This search determines the thickness of a hydrogen-capped film with (11-20) faces that gives Si2GeSn (R3m) an electron affinity of 3.0 eV within 0.1 eV. Each run is a PBE+D3(BJ) calculation in GPAW. The calculations use geometries relaxed earlier with r2SCAN. Only the following settings can be computed: 4.1, 6.2, 8.3 and 10.3 Å.

The first run, at 6.2 Å, gives 3.2 eV. A second run at 10.3 Å is needed to establish the direction, since the first value is too high. It gives 3.5 eV. Reversing direction, the next run is at 4.1 Å and yields 2.9 eV. With this result the target of 3.0 eV is met within the tolerance, after three runs in total.